For Ti2MoN3 (Immm), we search for the pressure at which the mean nearest-neighbour distance equals 2.0826 Å within 0.0010 Å. All runs use PBEsol in Quantum ESPRESSO 7.5. Only 0, 3, 6 and 12 GPa are available as settings for the runs.

At 12 GPa, the first calculation yields 2.0643 Å. The current result is too low. We use the fact that pressure usually brings the atoms closer together and choose 6 GPa as the next setting. This run gives 2.0759 Å.

Through the last two results, a straight line hits the target near 2.5 GPa. At 3 GPa, the nearest setting we can use, we get 2.0820 Å. The result meets the target 2.0826 Å within the tolerance, and we stop here after three runs.